### Share of Ga replaced by Al as a handle on the band gap of GaIn2P3 (Cm)

For GaIn2P3 (Cm), we want the share of Ga replaced by Al that gives a band gap of 0.831 eV within 0.020 eV. Calculations with PBEsol in VASP 6.6.1 settle this. Only the settings 0, 25, 50, 75 and 100 % are available for runs.

Starting at 50 %, we get 0.993 eV. Too high so far, and with one point the direction is unknown. The run at 0 % gives 0.738 eV. From the last two runs, a linear estimate places the target at about 18 %. At 25 %, the nearest available setting, we obtain 0.840 eV. This is within the tolerance, so the search ends here.